Using HSE06@PBE in GPAW, we go through 11 crystals that contain fluorine one at a time, looking for a minimum direct gap of 9.368 eV within 0.200 eV. The crystal structures had been relaxed beforehand, using PBEsol. Each candidate's mean atomic mass is known in advance, and the table lists it.

```
candidate   structure  mean atomic mass (u)
Na3Cl2F        I4/mmm                 26.48
Sr3MgHF7         Amm2                 35.10
Ag2PtF6         P-3m1                 58.31
SrCaF4           R-3m                 33.95
Cs2ClF         P4/mbm                 80.07
Ba2SiGeF12       C2/m                 37.71
CaClF          P4/nmm                 31.51
CsAsF6           R-3m                 40.23
BaCdBiF        P4/nmm                119.43
MgF2         P4_2/mnm                 20.77
CsAgF2         P4/mmm                 69.69
```

The choice is guided by earlier results for crystals that contain fluorine, in which those with a higher mean atomic mass mostly have a smaller minimum direct gap.

The first candidate, Ba2SiGeF12, comes out at 8.534 eV.

Below the target, so we choose Na3Cl2F, whose mean atomic mass of 26.48 u is lower, and obtain 6.361 eV.

The rule of thumb fails for Na3Cl2F, whose result moves away from the target. The mean atomic mass is not everything, so the search goes on. Since the result is below the target, we pick MgF2, with a lower mean atomic mass of 20.77 u. Result: 9.342 eV.

So this is the crystal we wanted, and the search ends here.